Suppose we need the volume per atom of LiTi2BiO6 (R3) to be 11.28 Å³, within 0.04 Å³. Calculations with PBEsol in VASP 6.6.1 tell us which biaxial strain in the (0001) plane achieves this. Calculations are available only at the following settings: -1.5, 0, +1.5 and +3 %.

A first calculation at +3 % yields 11.81 Å³. With the result too high, we can rely on a simple physical fact: stretching a crystal usually gives it more volume. The setting that this suggests next is 0 %, and it gives 11.29 Å³. Since this agrees with 11.28 Å³ within the tolerance, the search is complete after two runs.